Screening crystals of space group Imm2 that contain phosphorus for a given band gap

Which of these 9 crystals of space group Imm2 that contain phosphorus has a band gap of 1.18 eV, within 0.04 eV? To find out, we calculate the band gap candidate by candidate, with G0W0@PBE in VASP 6.6.1. Before these calculations, the structures were relaxed with a different method, r2SCAN.

For every candidate the mean atomic mass is known in advance, as listed below.

```
candidate,mean atomic mass (u)
B3As2P,36
Ga3Sb2P,81
AlIn2As2P,73
Al2GaAsP2,43
In3AsP2,80
Ga3SbAsP,73
Al3SbAsP,51
GaIn2P3,65
Ga2InAs2P,73
```

Among crystals of space group Imm2 that contain phosphorus, a higher mean atomic mass has mostly gone together with a smaller band gap in earlier results. This helps us decide which candidate to try next.

We begin with In3AsP2, which gives 0.73 eV.

This is too low, so we turn to a crystal with a lower mean atomic mass: GaIn2P3, whose mean atomic mass is 65 u. It gives 1.46 eV.

We are above the target, and a crystal with a higher mean atomic mass comes next: AlIn2As2P, at 73 u. Its result is 1.20 eV.

The result lies within the tolerance, which makes this the crystal sought. No further candidates need to be checked.